This search covers 16 films with (11-20) faces. The goal is an electron affinity of 3.832 eV, within 0.100 eV. Candidates are calculated one at a time with LDA in CP2K 2026.2. The structures used here come from an earlier relaxation with PBE. Previous calculations provide the band gap for all candidates. They are listed in the following table.

```
candidate	crystal structure	film	band gap (eV)
GaAlN2(11-20)	R-3m	8.9 Å	0.4
In5As4N(11-20)	R3m	8.5 Å	0.6
Y3In2N5(11-20)	R-3m	6.9 Å	0.5
MgZnO2(11-20)	R3m	4.9 Å	1.9
Ga5As4P(11-20)	R3m	4.0 Å	1.5
YAlO3(11-20)	R-3c	5.3 Å	3.8
CdSiAs2(11-20)	R3m	4.2 Å	1.0
Al2AsP(11-20)	R3m	6.0 Å	0.3
Ga5As3P2(11-20)	R3m	6.0 Å	0.4
Cs6IClO2(11-20)	P-6m2	8.1 Å	1.1
Cd4HgS5(11-20)	R3m	8.4 Å	1.3
Ga5As2P3(11-20)	R3m	7.9 Å	1.1
Al5AsP4(11-20)	R3m	5.9 Å	0.3
AlGa2P3(11-20)	P3m1	7.8 Å	1.2
SnPb4Se5(11-20)	R-3m	4.4 Å	1.3
K4ZnP2(11-20)	R-3m	11.3 Å	0.5
```

The choice is guided by earlier results for films with (11-20) faces. In those, the band gap and the electron affinity mostly move in opposite directions. A larger band gap therefore points to a smaller electron affinity.

1. We start with AlGa2P3(11-20). The result is 4.396 eV.
2. The result is above the target. The next candidate should have a larger band gap. We take Ga5As4P(11-20), whose band gap is 1.5 eV. It gives 3.851 eV.

The value agrees with 3.832 eV within the tolerance. So this crystal is the one we wanted.